# K2O (antifluorite): setting band gap by strain along [001] under uniaxial stress

Target for K2O (antifluorite): band gap of 2.166 eV, tolerance 0.004 eV. The setting varied is strain along [001] under uniaxial stress. Calculations use PBEsol in PySCF. The grid of settings is fixed at -1.6, -0.8, 0, +0.8 and +1.6 %, so every run has to use one of these.

At +1.6 % the result is 2.108 eV. Starting at an end of the range gave a value that was too low. That leaves settings on one side only. The next run uses 0 % and gives 2.163 eV. That meets the target of 2.166 eV within tolerance. Search closed after two runs.